Calculations at the r2SCAN level with GPAW were used to find the biaxial strain in the (001) plane for which the mean nearest-neighbour distance of AlInAs2 (P-4m2) equals 2.527 Å to within 0.001 Å. The available settings are restricted to 0, +0.75, +1.5 and +2.25 %.

A value of 2.514 Å resulted from the initial run at 0 %. The value obtained so far was too low. Since stretching a crystal usually moves its atoms apart, the search moved to +1.5 %, which gave 2.527 Å. The deviation from the target of 2.527 Å is smaller than the tolerance, and the search was stopped at this point.